## Finding the strain along [001] under uniaxial stress that sets the volume per atom of Cr2Al (I4/mmm)

This search looks for the strain along [001] under uniaxial stress at which Cr2Al (I4/mmm) has a volume per atom of 12.311 Å³, within 0.005 Å³. Each run uses r2SCAN in VASP. Runs are available only at 0, +0.5, +1 and +1.5 %.

At 0 %, the first run gives 12.282 Å³.
The last result was too low. The next setting was chosen on the side indicated by a known effect. That effect is that stretching a crystal usually gives it more volume. With +1 %, the value is 12.344 Å³.
The last two runs, joined by a straight line, point to about +0.47 %. The next run is at +0.5 %, the nearest setting. It gives 12.313 Å³.
The search finished after three runs. The last result is within the tolerance.